**Choosing the biaxial strain in the (001) plane that gives HfGeO4 (Cmmm) a wanted mean nearest-neighbour distance**

The question is at which biaxial strain in the (001) plane the mean nearest-neighbour distance of HfGeO4 (Cmmm) reaches 1.9535 Å, within 0.0020 Å. Calculations with r2SCAN in VASP answer it. Runs can be carried out at 0, +1, +2 and +3 % and at no other settings.

The first run is at 0 %. It gives 1.9322 Å. At this point the value is too low. The relevant fact is that stretching a crystal usually moves its atoms apart. This points to +2 % as the next setting. The run gives 1.9532 Å. This value is close enough to 1.9535 Å. The search ends after two runs.